### Effect of share of I replaced by Cl on the lattice parameter c of Ag5PS4I2 (Amm2)

The question is which share of I replaced by Cl brings the lattice parameter c of Ag5PS4I2 (Amm2) to 6.080 Å, within 0.030 Å. It is answered with PBEsol in the unnamed code. Values are available at 0, 25, 50, 75 and 100 %. Other settings have no entries.

The search begins at 50 %, with a result of 6.326 Å.

This is too high. One run does not show which way to go, so a second run is made at 25 %. It gives 6.411 Å.

The last step led away from the target. We turn back and run at 75 %. This gives 6.215 Å.

The last step went the right way but not far enough. The next run is at 100 %, further on. It gives 6.069 Å.

That is within the tolerance. In total the search took four runs.